Which biaxial strain in the (001) plane gives SiGe2Sn3N8 (Pm) the wanted band gap

Here I determine the biaxial strain in the (001) plane at which SiGe2Sn3N8 (Pm) reaches a band gap of 1.40 eV, within 0.01 eV, by calculation with r2SCAN in VASP. Runs are only possible at -2, -1, 0, +1 and +2 %.

I start at 0 %, which gives 1.46 eV.

Too high. I need a second run to see which way to move, and at −1 % I obtain 1.49 eV.

A straight line through the last two runs reaches the target at about +2.0 %. The nearest available setting is +2 %, which gives 1.33 eV.

From the last two points, a straight line gives roughly +0.7 %. The closest setting I can use is +1 %, and it gives 1.40 eV.

With this I have met the target of 1.40 eV after four runs.